### Finding the biaxial strain in the (001) plane at which Y2C3N6 (C2/m) reached the maximum zone-centre phonon frequency without LO shift we wanted

What we set out to find was the biaxial strain in the (001) plane that brought the maximum zone-centre phonon frequency without LO shift of Y2C3N6 (C2/m) to 2099.76 cm⁻¹ within 2.00 cm⁻¹, using r2SCAN calculations in the unnamed code. Only the settings -2.4, -1.2, 0, +1.2 and +2.4 % are admissible for the calculations.

Our first try was at 0 %, which came out at 2105.01 cm⁻¹. The value was above the target, but a single point did not show the direction, so we tried -1.2 % next and got 2113.99 cm⁻¹.

From the last two runs, a linear estimate gave about +0.7 %. We could not run exactly there, so we took +1.2 % and got 2096.12 cm⁻¹. In the end no setting worked. The target of 2099.76 cm⁻¹ lay between the results for 0 % and +1.2 %, which were neighbours, but neither result fell within the tolerance. The closer one was +1.2 %, with 2096.12 cm⁻¹. A straight line between the two results reached the target at about +0.7 %.